This search determined the biaxial strain in the (0001) plane at which the volume per atom of ZnO (wurtzite) equalled 11.841 Å³ within 0.010 Å³, using PBEsol in Quantum ESPRESSO 7.5. The runs were restricted to the following settings: -1, -0.5, 0, +0.5 and +1 %.

Starting at 0 %, the calculation returned 11.791 Å³. The value so far was too low. Since stretching a crystal usually gives it more volume, the next run used +0.5 %, which gave 11.848 Å³. The result lay within the tolerance around the target of 11.841 Å³, so no further run was made.